The task is to find out at which biaxial strain in the (0001) plane the strain normal to the plane of ZnBeS2 (P3m1) equals 0.628 %, within 0.100 %, using calculations with PBE in GPAW. One practical point before we go on: calculations can be done only at -3, -1.5, +1.5 and +3 %.

For a start, we try +1.5 %, which gives −0.669 %. The current result is too low. We can use what we know, namely that a crystal that is stretched in a plane usually gets thinner across it, to pick −1.5 % as the next setting. It gives 0.688 %. That is close enough to the target of 0.628 %, so the search stops here after two runs. For exactly 0.628 %, interpolation between the runs gives a setting of about −1.37 %.